Which of 10 films that contain magnesium has an electron affinity of 3.073 eV, within 0.060 eV? The electron affinity is calculated with PBE in VASP, one candidate at a time.

The following values of band gap come from earlier calculations on the candidates.

| candidate | crystal structure | film | band gap (eV) |
|---|---|---|---|
| CaMgH4(100) | P2_1/m | 11.5 Å | 2.602 |
| MgPbSeS(11-20) | R3m | 6.1 Å | 0.816 |
| MgAl2C2(10-11) | P-3m1 | 10.5 Å | 1.584 |
| Sr2MgWO6(100) | I4/m | 8.4 Å | 1.911 |
| MgHg2Te2Se(100) | I-4m2 | 9.2 Å | 0.856 |
| MgMnS2(010) | Cm | 5.5 Å | 0.306 |
| MgZnTe2(11-20) | P3m1 | 6.7 Å | 2.285 |
| MgTiN2(001) | Pnma | 3.6 Å | 1.955 |
| Mg4ZnS5(100) | C2/m | 15.9 Å | 1.287 |
| MgSiN2(110) | I-42d | 4.9 Å | 1.942 |

For films that contain magnesium, earlier results link the band gap to the electron affinity: where the band gap is larger, the electron affinity is mostly smaller. The choice of candidates follows this.

MgMnS2(010) comes first and gives an electron affinity of 4.177 eV.

This is too high, so a crystal with a larger band gap is next: Mg4ZnS5(100), at 1.287 eV. It gives 3.712 eV.

The result exceeds the target. MgSiN2(110), whose band gap is larger at 1.942 eV, follows and gives 3.056 eV.

The search ends with this crystal, which meets the target of 3.073 eV after three runs.